# Matching a set mean nearest-neighbour distance for LaSb (rock salt) by varying the share of Sb replaced by Bi

At which share of Sb replaced by Bi does the mean nearest-neighbour distance of LaSb (rock salt) come to 3.261 Å, within 0.003 Å? Calculations with PBEsol, run in Quantum ESPRESSO 7.5, are used to find out. Runs can be carried out at 0, 25, 50, 75 and 100 %, and nowhere in between.

Starting at 25 %, the result is 3.236 Å.

This lies below the target. To establish the direction, a second run is carried out at 75 %, which gives 3.262 Å. This lies within the tolerance, so the search ends here.